The aim here is to find the biaxial strain in the (0001) plane at which LaCoO3 (R-3c) has a mean nearest-neighbour distance of 2.008 Å, within 0.001 Å. The mean nearest-neighbour distance was calculated with PBEsol in SIESTA 5.4.2. Only the settings -1, -0.5, 0, +0.5 and +1 % are accessible in these calculations.

The first run, at 0 %, gives 2.015 Å.

Our value is too high. We know that stretching a crystal usually moves its atoms apart, so the next setting to try is −1 %, and it yields 2.005 Å.

A straight line through the last two runs reaches the target at about −0.70 %. The nearest available setting is −0.5 %, which gives 2.010 Å.

No available setting meets the tolerance. The results for −1 % and −0.5 %, which are neighbours, bracket the target of 2.008 Å, and of the two, −0.5 % comes closest with 2.010 Å. Linear interpolation puts the target at about −0.70 %.

The table below lists all runs described above, in the order in which they were carried out.

| strain (%) | mean nearest-neighbour distance (Å) |
|---|---|
| 0 | 2.015 |
| −1 | 2.005 |
| −0.5 | 2.010 |